MgZn3O4 (Amm2): adjusting share of Zn replaced by Cd to reach a chosen lattice parameter c

Goal: find the share of Zn replaced by Cd at which the lattice parameter c of MgZn3O4 (Amm2) reaches 9.76 Å, within 0.04 Å. We run PBEsol calculations in Quantum ESPRESSO. The only settings we can calculate are 0, 33.3, 66.7 and 100 %.

First run at 0 %: 9.07 Å. The first run uses a setting at the edge of the range and falls short. With settings left on one side only, the search moves to 66.7 %, which yields 9.79 Å.

This meets the target of 9.76 Å, so no further runs are needed. An interpolation between the runs puts an exact 9.76 Å near 63.9 %.